## Search among crystals that contain sulfur for a specified density

Which of 10 crystals that contain sulfur has a density of 3.5 g/cm³, within 0.1 g/cm³, was determined by calculating the density of the candidates one by one with PET-OMat-S in UPET 0.3.1.

For each candidate, the mean atomic mass is already known and is given in the table below.

```
candidate          mean atomic mass (u)
Cd5HgS6 (Cm)                      79.58
Y2MgSnS6 (P-6m2)                  51.32
Zn4CdS5 (P3m1)                    53.42
Sc2GaInS6 (Cm)                    46.68
ZnBeTeS (R3m)                     58.51
Ge4SnSe3S2 (R-3m)                 71.03
Y8BiSb3S6 (P-6m2)                 82.10
InTlS2 (I222)                     95.83
Fe2SeS (C2/m)                     55.68
Ga2HgS4 (I-4)                     66.90
```

Earlier results for crystals that contain sulfur show that those with a higher mean atomic mass mostly have a higher density. This trend was used to guide the choice of candidates.

1. The calculation for Ge4SnSe3S2, chosen as the first candidate, yielded 5.2 g/cm³.
2. As the value was too high, Y2MgSnS6 was taken next because of its lower mean atomic mass of 51.32 u. A value of 3.5 g/cm³ was obtained.

Agreement within the tolerance was thereby obtained, and the search among the crystals was ended after two runs.